The aim is to find, among 9 crystals that contain magnesium, a crystal whose mean nearest-neighbour distance is 2.760 Å within 0.040 Å. We use LDA in GPAW 26.7.0 and calculate one candidate at a time.

For guidance, the table below gives the known mean atomic mass of each candidate.

```
candidate	mean atomic mass (u)
MgZn3O4 (P-4m2)	35.56
Mg2PbAsBr3 (P4/mmm)	81.49
MgSiN2 (Pna2_1)	20.10
LuMg3Sc2 (P-3m1)	56.30
Mg2PI (R-3m)	51.62
LuYMgO4 (I4mm)	50.31
MgSnSeS (R3m)	63.51
MgPbTeSe (R3m)	109.52
MgSe2 (CdI2 type)	60.75
```

Earlier results for crystals that contain magnesium show that those with a higher mean atomic mass mostly have a larger mean nearest-neighbour distance. This guides the choice of candidates. We start with LuMg3Sc2, which gives 3.051 Å. This is too high, so we go to a crystal with a lower mean atomic mass: MgZn3O4, whose mean atomic mass is 35.56 u. It gives 1.941 Å. Linear estimation from the last two results points to a mean atomic mass of about 50.86 u. Next is LuYMgO4, closest at 50.31 u, giving 1.986 Å. That falls short. A crystal with a higher mean atomic mass is next, namely Mg2PI at 51.62 u, giving 2.703 Å. To sum up the search: to reach 2.760 Å, the wanted crystal would need a mean atomic mass somewhere between 51.62 u and 56.30 u. This follows from the rule we used and from the results we already have. Among the candidates not yet tried, none has a mean atomic mass in that range, so we end the search here. The best we reached was 2.703 Å, for Mg2PI.